Search for a specified Debye temperature among crystals that contain scandium

The task is to identify which of 16 crystals that contain scandium has a Debye temperature of 327.57 K, within 20.00 K. The Debye temperature is calculated for one candidate at a time with SevenNet-0 in SevenNet 0.13.0.

The table below lists the known mean atomic mass for each candidate.

| candidate | structure | mean atomic mass (u) |
|---|---|---|
| ScAl3Ga2N6 | C2/m | 29.12 |
| ScAl2 | cubic Laves | 32.97 |
| ScNiGe | P-62m | 58.76 |
| ScInSi2O7 | C2/c | 29.81 |
| YScInN3 | P3m1 | 48.45 |
| LaScO3 | P2/m | 46.37 |
| Sc4InN5 | R-3m | 36.47 |
| LaSc2TiO6 | P-3m1 | 37.27 |
| ScAlCu2O4 | P-3m1 | 32.88 |
| Sc6Al3Ga2BN12 | P31m | 27.88 |
| Sc2TaNbO8 | Immm | 40.98 |
| ScAlGaInSe6 | Cm | 73.03 |
| YSc2AlO6 | P-6m2 | 30.18 |
| ScPt | CsCl type | 120.02 |
| ScRuBi2O6 | R3 | 66.00 |
| ScHO2 | Pnma | 19.49 |

Previous results for crystals that contain scandium suggest that a higher mean atomic mass is mostly accompanied by a lower Debye temperature. The next candidate is chosen on this basis.

The first candidate is LaSc2TiO6, whose Debye temperature comes out as 401.77 K.

To lower the result, the next crystal has a higher mean atomic mass: YScInN3, at 48.45 u. Its calculation gives 474.67 K.

The calculation for YScInN3 runs against the rule of thumb, moving the result away from the target. Other influences besides the mean atomic mass must be present. The search continues. Since the result exceeds the target, the next candidate should have a higher mean atomic mass. This is ScAlGaInSe6 (73.03 u), which gives 174.74 K.

Drawing a straight line through the two most recent results gives a mean atomic mass of roughly 60.51 u. Among those left, ScNiGe (58.76 u) is nearest and yields 329.99 K.

This crystal meets the target of 327.57 K within the tolerance and is the one sought.